### Finding a given effective hole mass among crystals that contain aluminium

Goal: an effective hole mass of 0.39 mₑ, within 0.07 mₑ, among 14 crystals that contain aluminium. Method PBE, program SIESTA 5.4.2, one crystal per run. Input structures: relaxed with r2SCAN. From earlier calculations, minimum direct gap is already available for each candidate:

| candidate | structure | minimum direct gap (eV) |
|---|---|---|
| Al5InSb5As | Cm | 0.685 |
| SrZrAl2O6 | P4/mmm | 2.314 |
| AlGaS3 | Cc | 2.336 |
| ScAlO3 | R-3 | 4.492 |
| AlInO3 | R-3c | 2.254 |
| LuAlO3 | P6_3/mmc | 3.931 |
| AlBiO3 | P6_3/mmc | 1.615 |
| La3AlO6 | Cm | 3.218 |
| YAl2BiO6 | P-3m1 | 2.485 |
| InAlN2 | P3m1 | 0.479 |
| La2ScAl3O9 | P-3m1 | 2.276 |
| Al4GaSb4As | Cm | 0.892 |
| AlB2PN2 | I-4m2 | 1.394 |
| Sc3AlIn3N7 | Cm | 1.360 |

Earlier results for crystals that contain aluminium show that a larger minimum direct gap mostly goes with a larger effective hole mass. This guides the choice of candidates here.

First candidate: SrZrAl2O6. Effective hole mass: 0.77 mₑ. Too high, so the search moves to a smaller minimum direct gap. AlB2PN2, with 1.394 eV, gives 0.41 mₑ. This is the crystal sought. Search closed.